This page records a search for the share of As replaced by P that brings the volume per atom of AlAs (rock salt) to 16.136 Å³ (tolerance 0.100 Å³), using LDA as implemented in CP2K. Runs can be carried out at 0, 25, 50, 75 and 100 % and at no other settings.

Starting at 100 %, the calculation returns 15.667 Å³. The value from the first run, taken at an end of the range, was too low. Since the search cannot go further in that direction, it proceeds to 75 %, where the value is 16.181 Å³. With 16.181 Å³ at 75 %, the target of 16.136 Å³ is met after two runs.